This section finds the number of layers giving CuI (P4/nmm) an electron affinity of 2.269 eV, within 0.020 eV, using r2SCAN+D3(BJ) calculations in GPAW. The permitted settings are 1, 2, 3 and 5 layers. No other values can be requested.

The first run, at 3 layers, gives 2.560 eV. Since the result exceeds the target and one run cannot show the trend, 5 layers is tried next. Result: 2.636 eV. The value moved away from the target, so the search turns to 1 layer. It gives 2.270 eV. The result matches 2.269 eV within the tolerance. The search ends after three runs.